Among 14 films that contain iron, I looked for one with a net spin moment per atom of 2.16 μB (within 0.07 μB), calculating the candidates one after another with PBE in GPAW. These calculations start from structures that had already been relaxed with PBEsol.

The table below lists the density of states near the Fermi level for each candidate, taken from earlier calculations.

```
candidate       crystal structure                     film  DOS within 0.2 eV of the Fermi level (states/eV per atom)
FeNi(110)                       –  10 Å, Fe at the surface                                                       0.85
Fe3Pt(111)                      –   8 Å, Pt at the surface                                                       1.20
AlFeCo2(110)              Heusler                    6.0 Å                                                       0.78
Fe3Ge(0001)              P6_3/mmc                    6.2 Å                                                       0.82
Fe3B10P2(010)                   –    8 Å, P at the surface                                                       0.36
Fe2Ni3Ru(110)                   –  10 Å, Ru at the surface                                                       1.14
FeB(001)                     Cmcm                    8.9 Å                                                       0.78
Fe3Ni2(001)                     –  13 Å, Ni at the surface                                                       0.92
FeCo(010)                    Cmme                    7.9 Å                                                       1.15
Mg2ZnFeO4(110)                  –   8 Å, Fe at the surface                                                       0.45
FeGe(001)                   P2_13                    9.2 Å                                                       0.95
InFeCo2(110)              Heusler                    6.2 Å                                                       0.92
Fe3Co5Pt2(110)                  –  10 Å, Pt at the surface                                                       0.91
TiFeRh2(110)                    –   8 Å, Ti at the surface                                                       1.01
```

Earlier results for films that contain iron show that those with a higher density of states near the Fermi level mostly have a larger net spin moment per atom, which helps guide the choice of the next candidate. TiFeRh2(110) was calculated first and gives a net spin moment per atom of 0.88 μB. The result is too low, so a crystal whose density of states near the Fermi level is higher comes next. That is Fe3Pt(111) (1.20 states/eV per atom), which gives 2.14 μB. That matches the target of 2.16 μB, and the search ends after two runs.